Search over biaxial strain in the (0001) plane for a given Fermi velocity of NbCrSiC (R3m)

The aim is to find the biaxial strain in the (0001) plane at which the Fermi velocity of NbCrSiC (R3m) reaches 2.56 ×10⁵ m/s, within 0.01 ×10⁵ m/s. This is determined from PBEsol calculations in VASP. Only the following settings can be computed: -2, -1, 0, +1 and +2 %.

At 0 %, the first calculation gives 2.62 ×10⁵ m/s. This is above the target, and one run does not show which direction lowers it, so a second run is made at −1 %. It gives 2.64 ×10⁵ m/s. The linear estimate from the last two runs is about +3.0 %. The closest setting that can be run is +2 %, and it gives 2.50 ×10⁵ m/s. From a straight line through the two latest points, the target lies at about +0.7 %. At +1 %, the nearest setting, the result is 2.57 ×10⁵ m/s. This meets the target within the tolerance. The search ends after four runs.